The question for PtIr (R-3m) is at which biaxial strain in the (10-10) plane its density of states near the Fermi level reaches 1.407 states/eV per atom, within 0.010 states/eV per atom. We are answering it with WC calculations in FLEUR. All geometries come from an earlier relaxation with r2SCAN. We can carry out the calculations at -1.5, 0, +1.5 and +3 %, and at no other settings.

The first run, at +3 %, gives 1.460 states/eV per atom. A value that is too high from the very end of the range narrows things down to one side. Our next run therefore used +1.5 %, and it returned 1.413 states/eV per atom. This meets the target of 1.407 states/eV per atom within the tolerance, and the search is finished.